Sought: which of 10 point defects in crystals that contain nitrogen has a change in volume per atom of 10.81 %, within 0.40 %. The change in volume per atom is calculated with PBEsol in VASP, one candidate at a time.

Values of distance to the site's neighbours from earlier calculations are given for each candidate in the table below.

```
candidate  crystal structure                                          defect  mean distance to neighbours (Å)
ZrHfCN                   R3m                                        12.5% Pb                            2.457
GaNO4                    I-4                      Ge-doped, cell of 24 atoms                            1.800
ScAlGaN3                I4mm  16.7% S, −2% biaxial strain in the (001) plane                            2.457
TaNb3N4                P-6m2                                           25% O                            2.269
ZrHf5N6                 C2/m                                        16.7% Se                            2.575
Al5GaN6                 P31m                       C-doped, cell of 36 atoms                            1.959
B2AsN                   C2/m  12.5% O, +3% biaxial strain in the (010) plane                            1.555
Mg3BN3              P6_3/mmc                       F-doped, cell of 42 atoms                            1.983
YSc3Al2N6                 Cm                                         16.7% C                            2.275
TaMoN2                 P-3m1                      Mn-doped, cell of 36 atoms                            2.176
```

Among point defects in crystals that contain nitrogen, a larger distance to the site's neighbours has mostly gone with a larger change in volume per atom in earlier results. The choice is guided by this.

1. The first candidate is F-doped Mg3BN3, with a change in volume per atom of 1.10 %.
2. Since the last value falls short of the target, a candidate with a larger distance to the site's neighbours is chosen. ZrHfCN with 12.5% Pb (2.457 Å) gives 2.20 %.
3. Too low. Next comes ZrHf5N6 with 16.7% Se, whose distance to the site's neighbours is larger (2.575 Å). Result: 11.04 %.

The target of 10.81 % is met by this crystal. The search is complete after three runs.